We want to find the biaxial strain in the (001) plane at which SiC (zinc blende) has a minimum direct gap of 5.551 eV, within 0.010 eV. The runs are done with G0W0@PBEsol in VASP 6.6.1. Each crystal structure was first relaxed with PBE, and the calculations started from these geometries. Keep in mind that calculations are available only at 0, +1, +2 and +3 %, so the answer has to be one of these settings.

The calculation at 0 % comes out at 5.576 eV.
Result of the first run, at an extreme setting: too high. Settings on one side are therefore excluded, and +1 % is run next. It gives 5.528 eV.
There is no setting that works. The target of 5.551 eV falls between the results of the neighbouring settings 0 % and +1 %, and neither result is close enough. We take +1 %, the closer of the two, which gives 5.528 eV. Connecting the two results with a straight line, the target is reached at about +0.5 %.